**Selecting among crystals of three elements by elastic constant C12**

The search covers 11 crystals of three elements and stops at one whose elastic constant C12 is 101.5 GPa, within 6.0 GPa. Calculations use PET-OMat-S in UPET 0.3.1, one candidate per run. The table below collects the mean nearest-neighbour distance of all candidates, as obtained in earlier calculations.

```
candidate	mean nearest-neighbour distance (Å)
TiSi3Ge4 (P-43m)	2.458
TiNiSi4 (R-3m)	2.384
HfVO4 (P-42_1m)	1.969
ScAlO3 (cubic perovskite)	1.974
Bi2TeSe (R-3m)	3.113
HfCo3C (Pm-3m)	2.073
TaW4N5 (P-6m2)	2.206
MnNi2Sb (Heusler)	2.620
Cd3TeS2 (P3m1)	2.614
Cd4Se3S (P3m1)	2.642
LaVN2 (P4/mmm)	2.343
```

The choice of candidate follows a trend from earlier results for crystals of three elements: where the mean nearest-neighbour distance is larger, the elastic constant C12 is mostly lower. First calculated is TiSi3Ge4. Its elastic constant C12 comes out as 50.9 GPa. To raise the result, the search moves to a smaller mean nearest-neighbour distance, choosing HfCo3C (2.073 Å). Its result is 156.8 GPa. A straight line through the last two results puts the target at a mean nearest-neighbour distance of about 2.274 Å. Of the remaining candidates, TaW4N5 comes nearest, at 2.206 Å, and gives 202.7 GPa. For TaW4N5, the result moved the wrong way. The mean nearest-neighbour distance is therefore not the only factor, and the search continues. With the value too high, TiNiSi4 follows, with a larger mean nearest-neighbour distance of 2.384 Å. It yields 94.9 GPa. The last two results define a straight line that meets the target at a mean nearest-neighbour distance of about 2.373 Å. The nearest remaining candidate, LaVN2 at 2.343 Å, yields 101.9 GPa. This crystal meets the target of 101.5 GPa, found after five runs.